# A target formation energy among crystals of space group Fm-3m

Task: pick out, from 15 crystals of space group Fm-3m, one with a formation energy of -2.3506 eV/atom (within 0.1000 eV/atom). The formation energy comes from PBEsol runs in GPAW, one crystal per run.

We start from known values. Earlier calculations give the mean nearest-neighbour distance listed here for each candidate.

```
candidate  mean nearest-neighbour distance (Å)
K2SnF6                                    2.20
K2NiF6                                    2.03
NaAsF6                                    1.83
NiCu7                                     2.52
Ba2BiPO6                                  2.04
CsKBi2O6                                  2.31
NaScTi2O6                                 2.06
Fe3Si                                     2.41
CdPt7                                     2.79
K3MoCl6                                   2.73
CsRb3                                     4.89
Sr2ZrSnO6                                 2.21
K2HgBiF6                                  2.48
Li3Pb                                     2.87
KNa2ScF6                                  2.27
```

Among crystals of space group Fm-3m, a larger mean nearest-neighbour distance mostly goes with a higher formation energy. We use this to choose the next candidate. First up is CsRb3, with a result of -0.0083 eV/atom. That is too high. So we pick a crystal with a smaller mean nearest-neighbour distance: CdPt7, whose mean nearest-neighbour distance is 2.79 Å. It gives -0.1259 eV/atom. Too high. The next candidate should have a smaller mean nearest-neighbour distance. We take NaAsF6 (1.83 Å), which gives -2.3643 eV/atom. That is the crystal we wanted. It took three runs.